The question addressed was at which pressure the mean nearest-neighbour distance of MoC (WC type) attains 2.1857 Å, within 0.0020 Å. It was answered by PBE calculations performed with Quantum ESPRESSO 7.5. Calculations can be performed only at the following settings: 0, 5, 10, 15 and 20 GPa.

A first calculation was made at 0 GPa, yielding 2.1959 Å. So far the result is too high. It is known that pressure usually brings the atoms closer together. Accordingly, 5 GPa is chosen as the next setting, and 2.1859 Å is obtained. The tolerance is met, and the search is concluded with two runs in total.